Among 8 crystals that contain phosphorus, I looked for one with an effective hole mass of 0.13 mₑ to within 0.01 mₑ, running PBE+D3(BJ) in PySCF on one candidate after the other. These runs start from structures that had already been relaxed with PBEsol.

For each candidate, the minimum direct gap from earlier calculations is as follows.

| candidate | structure | minimum direct gap (eV) |
|---|---|---|
| Al4SbAs2P | R3m | 0.76 |
| AlP | wurtzite | 2.46 |
| BP | wurtzite | 2.79 |
| Al2AsP | R3m | 2.22 |
| InP | zinc blende | 0.62 |
| InP | wurtzite | 0.71 |
| GaP | wurtzite | 1.39 |
| In4AsP3 | Cm | 0.34 |

Earlier results for crystals that contain phosphorus show that those with a larger minimum direct gap mostly have a larger effective hole mass. That guides the choice of the next candidate.

I started with BP and got an effective hole mass of 0.37 mₑ.

The last result lies above the target. Going to a smaller minimum direct gap, the choice is InP (wurtzite) with 0.71 eV, giving 0.16 mₑ.

A linear estimate from the last two points places the target near a minimum direct gap of 0.41 eV. The nearest candidate left is In4AsP3 (0.34 eV), which gives 0.07 mₑ.

A straight line through the last two results puts the target at a minimum direct gap of about 0.59 eV. Of the remaining candidates, InP (zinc blende) comes closest with 0.62 eV, and it gives 0.12 mₑ.

After four runs, the target is met by InP (zinc blende) with 0.12 mₑ.